Which of 14 crystals of three elements has a minimum direct gap of 0.873 eV, within 0.200 eV? I calculate the minimum direct gap one candidate at a time with PBE in the unnamed code. For each candidate, the formation energy is already known from earlier calculations:

```
candidate	formation energy (eV/atom)
YGa2N3 (Cmcm)	-0.44
GaIn5P6 (P31m)	-0.26
VAg3O4 (I-42m)	-1.08
AlGa5P6 (R3)	-0.46
HfSi5C6 (Pm)	-0.14
ScAsO4 (I-4)	-2.17
TiSe2O6 (P2_1/c)	-1.51
Al3As2P (P3m1)	-0.53
Cs2RbI3 (I4/mmm)	-1.65
Al3As2P (I-4m2)	-0.53
ZrHf3O8 (P1)	-3.45
Zr3HfO8 (Immm)	-3.39
Ti3GeO8 (P4/mmm)	-2.28
HfSiO4 (F-43m)	-3.03
```

I rely on a trend from earlier results for crystals of three elements: those whose formation energy is higher mostly have a minimum direct gap that is smaller.

My first run is for ZrHf3O8. The minimum direct gap is 4.344 eV. The result is above the target. Next is VAg3O4, whose formation energy is higher at -1.08 eV/atom. It gives 0.840 eV. That puts it within the tolerance of the target, so this is the crystal sought, found after two runs.